## Biaxial strain in the (0001) plane and the maximum atomic spin moment of VCrS4 (P-6m2)

Calculations with PBE+D3(BJ) in GPAW show at which biaxial strain in the (0001) plane the maximum atomic spin moment of VCrS4 (P-6m2) comes to 0.632 μB, within 0.009 μB. Only the settings -1.5, -0.75, 0, +0.75 and +1.5 % are available for runs.

The search begins at 0 %, with a result of 0.558 μB. The value is too low. A single run gives no direction, so we try +0.75 %. The result is 0.595 μB. A linear estimate from the last two runs points to about +1.50 %. We run the closest setting, +1.5 %, and get 0.632 μB. The search ends here. The setting +1.5 % gives 0.632 μB, which meets the target.